We look among 17 crystals that contain selenium for one with a minimum direct gap of 1.58 eV, to within 0.10 eV. Each candidate is calculated separately with PBE0 in VASP 6.6.1. Keep in mind that the geometries come from an earlier relaxation with r2SCAN.

Each candidate's mean atomic mass is known beforehand and appears in the table below.

| candidate | structure | mean atomic mass (u) |
|---|---|---|
| Zn7Se3S4 | R3m | 59 |
| Zn5Te2Se2S | Imm2 | 77 |
| Hf2Sn2SeS7 | Cm | 75 |
| Mg5Se2S3 | Cm | 38 |
| Zr2Hf2SeS7 | Cm | 70 |
| Mg3ZnSeS3 | Pm | 39 |
| ZnHg3SeS3 | Pm | 105 |
| CdHg4Se5 | Imm2 | 131 |
| In4SeSO4 | P-6m2 | 63 |
| Cu2ZnSnSe4 | I-4 | 78 |
| MgHgSe2 | R3m | 96 |
| Zn5SeS4 | I-4m2 | 53 |
| Mg6Se5S | R3 | 48 |
| Mg2TeSe | I-42d | 64 |
| Cd2TeSe | R3m | 108 |
| Zn2TeSe | R3m | 84 |
| K2SeBr6 | Fm-3m | 71 |

Earlier results for crystals that contain selenium show that those with a higher mean atomic mass mostly have a smaller minimum direct gap. We use this to guide the choice of the next candidate. Starting with Zr2Hf2SeS7, we obtain 1.90 eV. Too high. We move to a crystal with a higher mean atomic mass, namely Zn5Te2Se2S (77 u), which gives 2.64 eV. Zn5Te2Se2S did not follow the rule of thumb and moved the result away from the target. We continue, keeping in mind that mean atomic mass is not the whole story. To bring the value down toward the target, we try a higher mean atomic mass. ZnHg3SeS3, at 105 u, gives 1.60 eV. This crystal meets the target of 1.58 eV within the tolerance, so it is the one we were looking for, found after three runs.